Among 15 crystals that contain lanthanum, we look for one with a formation energy within 0.2000 eV/atom of -0.8054 eV/atom. Calculations with LDA in VASP are run for one candidate at a time. The mean nearest-neighbour distance of the candidates, from earlier calculations, is as follows.

| candidate | mean nearest-neighbour distance (Å) |
|---|---|
| Ca2LiLaTi4O12 (I4/mmm) | 2.0573 |
| La3ScGe3 (P-6m2) | 2.9164 |
| La2SnPbO6 (R3) | 2.1677 |
| LaYH6O6 (P-6) | 1.1898 |
| LaYMgO4 (I4mm) | 2.0500 |
| KLaSn2O6 (P4/mmm) | 2.1661 |
| La2ScHf (Pmm2) | 3.1968 |
| La2ScNb (Pmm2) | 3.1279 |
| LaLu2YO6 (P-3m1) | 2.1782 |
| LaAuSb2 (P4/nmm) | 2.9915 |
| LaYCo2O6 (R32) | 1.9671 |
| LiLaTi4Pb2O12 (I4/mmm) | 2.0785 |
| KLaTi2O6 (Pmm2) | 2.0734 |
| LaAl2BiO6 (R32) | 1.9926 |
| La3Al (Cu3Au type) | 3.4167 |

Earlier results for crystals that contain lanthanum show that those with a larger mean nearest-neighbour distance mostly have a higher formation energy. This guides the choice.

We begin with La2SnPbO6. Its formation energy comes out as -2.7213 eV/atom. Since the value is too low, we choose La3ScGe3, whose mean nearest-neighbour distance is larger, at 2.9164 Å. Its result is -0.7052 eV/atom. This crystal meets the target of -0.8054 eV/atom within the tolerance, so it is the one we wanted.